**Crystals that contain aluminium and their Young's moduli: finding the one we needed**

Here the task was to find, among 11 crystals that contain aluminium, a crystal with a Young's modulus of 228.5 GPa (tolerance 7.0 GPa). We worked through them one by one with r2SCAN+D4 calculations in the unnamed code. Here is the formation energy for each candidate, as known from earlier calculations.

| candidate | structure | formation energy (eV/atom) |
|---|---|---|
| Al2GaInO6 | R3 | -2.63 |
| Al4TeSe2S | P3m1 | -0.74 |
| Al4AsP3 | Amm2 | -0.70 |
| Al2TeSe | P-6m2 | -0.60 |
| GaAlSb2 | Pmn2_1 | -0.22 |
| Al2GaInS6 | R3 | -1.02 |
| AlGaS3 | R3c | -1.01 |
| GaAlP2 | Pmn2_1 | -0.63 |
| Al2SeS | P-6m2 | -0.93 |
| Zn2AlGa2InO8 | C2/m | -2.18 |
| AlGaTeSe | P3m1 | -0.57 |

We relied on a trend from earlier results for crystals that contain aluminium: a higher formation energy mostly came with a lower Young's modulus.

Our first calculation was for Al2SeS and gave a Young's modulus of 47.0 GPa. It was too low, so we went for a crystal with a lower formation energy. That was Al2GaInO6, at -2.63 eV/atom, and it came out at 286.0 GPa. We drew a straight line through the last two points, which hit the target at a formation energy of about -2.22 eV/atom. The closest remaining candidate was Zn2AlGa2InO8 (-2.18 eV/atom), and it came out at 223.9 GPa. That matched the target of 228.5 GPa, and the search ended after three runs.